Exercise: matching a lattice parameter a within a set of crystals of space group R-3c that contain oxygen

We are given 8 crystals of space group R-3c that contain oxygen and need one with a lattice parameter a of 4.7633 Å, to within 0.0200 Å. Candidates are calculated one by one using AM05 in Quantum ESPRESSO.

The mean atomic mass of each candidate is already known and listed below.

```
candidate  mean atomic mass (u)
Lu2O3                      79.6
Al2O3                      20.4
MgOsO3                     52.5
LiBiO3                     52.8
YCoO3                      39.2
KBiO3                      59.2
LiOsO3                     49.0
LaCoO3                     49.2
```

Among crystals of space group R-3c that contain oxygen, earlier results show that the lattice parameter a is mostly larger where the mean atomic mass is higher. This rule guides the search.

A first calculation on Lu2O3 returns 5.5512 Å. To bring the result down, the search picks a crystal with a lower mean atomic mass: YCoO3 (39.2 u). It gives 5.3239 Å. Too high, then. Next is Al2O3, whose mean atomic mass of 20.4 u is lower, and it yields 4.7750 Å. Here we have found the crystal in question, and no further run is needed.